We want the pressure that brings the volume per atom of RuSi (CsCl type) to 12.643 Å³, give or take 0.030 Å³. Calculations with PW91, run in SIESTA, are used to find it. Runs can only be done at 0, 3, 6 and 12 GPa. Nothing in between is available.

We begin at 0 GPa, which gives 12.806 Å³. Because pressure lowers the volume per atom, and the current value is too high, 3 GPa is the setting to try next. It gives 12.642 Å³.

That is near enough to 12.643 Å³. Search finished after two runs. If one interpolates between the runs, the setting for exactly 12.643 Å³ comes out near 2.98 GPa.